The biaxial strain in the (0001) plane is sought at which Mg2In3Ag3 (P-6m2) has a density of 6.98 g/cm³, within 0.02 g/cm³, using calculations with PET-OMat-S in UPET 0.3.1. Calculations are available only at -2.4, -1.2, 0, +1.2 and +2.4 %.

A first calculation at 0 % gives 7.07 g/cm³. It is known that stretching a crystal usually lowers its density. As the current value is too high, the next run uses +1.2 % and gives 6.98 g/cm³. This falls within the tolerance, which concludes the search.